The question here is at which biaxial strain in the (100) plane the density of Ta3NbO10 (Pmm2) reaches 7.510 g/cm³, within 0.020 g/cm³. I answer it with calculations using PBEsol in SIESTA. The calculations can be set up at -1, 0, +1 and +2 %, and at no other settings.

At 0 % the result is 7.644 g/cm³. The value so far is too high. Since stretching a crystal usually lowers its density, the next run moves to +1 %, which gives 7.511 g/cm³. The result is within the tolerance, so no further runs are needed. The search took two runs in total.